Our target is a transverse strain of 0.368 % for Al2Ga (I4/mmm), with a tolerance of 0.070 %. The quantity to vary is the strain along [100] under uniaxial stress. Calculations are done with PET-OMat-S in UPET. The calculations are limited to the settings -1.6, -0.8, +0.8 and +1.6 %.

Start with a run at +0.8 %. This gives -0.326 %. We have a value that is too low. It is known that a crystal that is stretched in one direction usually shrinks across it. That points the search toward -0.8 %. With -0.8 % we obtain 0.348 %. That is close enough to 0.368 %. No further run is needed.